A target formation energy among crystals of space group P4/mmm that contain ruthenium

Which of 9 crystals of space group P4/mmm that contain ruthenium reaches a formation energy of −0.4353 eV/atom, within 0.1000 eV/atom, is settled by calculation. With PBE in CP2K, the candidates are treated one at a time.

The following table lists the known mean atomic mass of every candidate.

| candidate | mean atomic mass (u) |
|---|---|
| AgRu | 104.5 |
| Ca2TiRuO6 | 32.5 |
| IrRu | 146.6 |
| Ba2TiRuO6 | 52.0 |
| CuRu | 82.3 |
| NiRu | 79.9 |
| VRuSi2 | 52.0 |
| Al5Cu3Ru2 | 52.8 |
| Sr2TiRuO6 | 42.0 |

For crystals of space group P4/mmm that contain ruthenium, previous results indicate that the mean atomic mass and the formation energy tend to rise together, those with a higher mean atomic mass mostly having a higher formation energy. We use this to pick candidates.

The search starts with IrRu. Its formation energy is −0.0295 eV/atom. To bring the value down, we move to a lower mean atomic mass and take AgRu, at 104.5 u. The calculation gives 0.6575 eV/atom. With AgRu the value moved the wrong way. The mean atomic mass guides the search, but it does not decide everything, and we carry on. Since the value is too high, the next candidate is NiRu, with a lower mean atomic mass of 79.9 u. Its result is 0.1597 eV/atom. The result lies above the target. We therefore turn to a crystal with a lower mean atomic mass, namely Al5Cu3Ru2 (52.8 u), and obtain −0.4141 eV/atom. This crystal is therefore the one we were looking for.